## Biaxial strain in the (001) plane as a control on the strain normal to the plane of Si5GeN8 (Pm)

Using GFN1-xTB in tblite 0.8.0, we searched for the biaxial strain in the (001) plane giving a strain normal to the plane of 1.3 % for Si5GeN8 (Pm), to within 0.1 %. The search was limited to the settings for which runs were possible, namely -1.5, -0.75, +0.75 and +1.5 %.

The first run, at -0.75 %, gave 0.6 %. The result so far was too low. It is known that a crystal that is stretched in a plane usually gets thinner across it, so -1.5 % was chosen next and gave 1.3 %. This met the target of 1.3 % within the tolerance after two runs in total.